At which biaxial strain in the (0001) plane does the density of BAs (wurtzite) reach 5.5 g/cm³, within 0.1 g/cm³? Calculations with PBEsol in VASP 6.6.1 answer this. Only the values -2.4, -1.2, 0, +1.2 and +2.4 % can be sampled in the calculations.

The starting point is 0 %. It gives 5.2 g/cm³. The value is too low at this point. We moved to -1.2 %, since stretching a crystal usually lowers its density. The new value is 5.3 g/cm³.

A straight line through the last two runs reaches the target at about -3.6 %. The nearest available setting is -2.4 %, which gives 5.5 g/cm³. This value is close enough to the target. The search is complete after three runs.